The ionisation energy of films with (100) faces: a search for a given value

Which of 14 films with (100) faces has an ionisation energy of 7.090 eV, within 0.200 eV, is examined here with PBE in CP2K 2026.2, the ionisation energy being calculated for one candidate at a time. Earlier calculations provide the band gap for each candidate, as summarized below.

| candidate | crystal structure | film | band gap (eV) |
|---|---|---|---|
| Sc5InN6(100) | C2/m | 6.8 Å | 0.835 |
| Ga4InP5(100) | Imm2 | 7.9 Å | 1.343 |
| Si3Sn(100) | Fmm2 | 8.1 Å, H-capped | 1.295 |
| HfO2(100) | I4_1/amd | 4.0 Å | 4.312 |
| ZrHfO4(100) | Cmmm | 10.3 Å | 2.610 |
| Zr3Se2O4(100) | – | 8 Å, Se at the surface | 1.865 |
| NaZnSb(100) | P4/nmm | 4.5 Å | 0.366 |
| SnPb4S5(100) | I4/mmm | 8.5 Å | 1.189 |
| YSc4N5(100) | C2/m | 18.8 Å | 0.284 |
| GeSnO4(100) | Cmmm | 13.1 Å | 0.487 |
| K5Br2Cl3(100) | C2/m | 19.9 Å | 3.662 |
| TiSiO4(100) | Pmn2_1 | 8.5 Å | 2.113 |
| GeO2(100) | rutile | 6.6 Å | 1.990 |
| Na2La2Sb2O(100) | Imm2 | 9.4 Å | 0.345 |

Earlier results indicate that, within films with (100) faces, the ionisation energy mostly rises with the band gap: those with a larger band gap have a higher ionisation energy. The search was directed on this basis.

Calculation of NaZnSb(100) as the first candidate yields 3.456 eV.

To raise the result, a crystal with a larger band gap is selected: ZrHfO4(100) (2.610 eV). Its calculation yields 7.150 eV.

This crystal is therefore the one that was sought, and the search was concluded after two runs.